At which strain along [001] under uniaxial stress does the mean nearest-neighbour distance of Al2Ga2GeO8 (C2/m) reach 1.8465 Å, within 0.0005 Å? Calculations with PBEsol in Quantum ESPRESSO 7.5 answer this. At settings other than -1, 0, +1 and +2 %, no runs can be done.

At 0 %, the first run gives 1.8449 Å.
The value so far is too low. Since stretching a crystal usually moves its atoms apart, the next run moves to +2 %, which gives 1.8501 Å.
A straight line through the last two runs reaches the target at about +0.6 %. The nearest available setting, +1 %, gives 1.8474 Å.
Outcome: no setting qualifies. The target, 1.8465 Å, sits between the results for the adjacent settings 0 % and +1 %, and both miss the tolerance. Best is +1 %, at 1.8474 Å. A linear estimate places the target near +0.6 %.